This report covers a search among 15 crystals of four elements for a band gap of 1.67 eV within 0.10 eV. Each candidate is calculated separately with BLYP in Quantum ESPRESSO. All structures were first relaxed with PBEsol and then used as input.

The table below gives the mean atomic mass of every candidate, known in advance.

| candidate | structure | mean atomic mass (u) |
|---|---|---|
| Cs2ZrHfBr6 | P-3m1 | 101.50 |
| TiGeSn2O8 | P-1 | 40.49 |
| Rb2LiRhCl6 | P-3m1 | 49.35 |
| Al4CoPtRu2 | P4/mmm | 70.51 |
| Al6SbAs4P | Cm | 51.19 |
| Ca3MgOF6 | Pmn2_1 | 24.96 |
| Al2GaIn2P5 | Cm | 50.82 |
| AlFeBi2O6 | R3 | 59.68 |
| Al3NiRhRu | P4mm | 57.27 |
| ScAlGa2O6 | P1 | 30.74 |
| Fe3NiCuPt | Pm | 80.81 |
| Ba3CdSiGe4 | Cm | 93.67 |
| Li2TaNbO6 | R3 | 38.37 |
| Si3Ge2Sn2C3 | R3m | 50.30 |
| BaSrNb2O6 | P4/mmm | 50.68 |

Among crystals of four elements, a higher mean atomic mass has mostly gone with a smaller band gap in earlier results, and the search uses this to choose the next candidate.

1. The first candidate is Al4CoPtRu2. Its band gap comes out as 0.00 eV.
2. Below target. The next candidate, Rb2LiRhCl6, has a lower mean atomic mass of 49.35 u and returns 1.72 eV.

That matches the target of 1.67 eV, so this crystal is the one sought. The search is complete after two runs.